# Looking among crystals of space group I4/mmm for one with the wanted maximum zone-centre phonon frequency without LO shift

We want to find, among 10 crystals of space group I4/mmm, one with a maximum zone-centre phonon frequency without LO shift of 421.1 cm⁻¹, give or take 10.0 cm⁻¹. I calculate the maximum zone-centre phonon frequency without LO shift with r2SCAN in the unnamed code for one candidate after the other. We already have the mean nearest-neighbour distance of each candidate from earlier calculations. I have listed them here:

```
candidate  mean nearest-neighbour distance (Å)
ThPt2Si2                                  2.59
Th2SbN2                                   2.60
NbMo2                                     2.75
YAg2P2                                    2.63
Th2BiN2                                   2.62
Pt2Mo                                     2.74
TiGe3                                     2.70
Sr2VO4                                    2.10
CaFe2P2                                   2.35
VAl3                                      2.65
```

In earlier results for crystals of space group I4/mmm, the ones with a larger mean nearest-neighbour distance were mostly the ones whose maximum zone-centre phonon frequency without LO shift was lower, and that guided the order of the search.

The first candidate was Sr2VO4, with a maximum zone-centre phonon frequency without LO shift of 567.5 cm⁻¹. The result lies above the target. The next candidate was CaFe2P2, with a larger mean nearest-neighbour distance of 2.35 Å, and it gave 425.2 cm⁻¹. With 425.2 cm⁻¹, CaFe2P2 meets the target of 421.1 cm⁻¹. In all, this took two runs.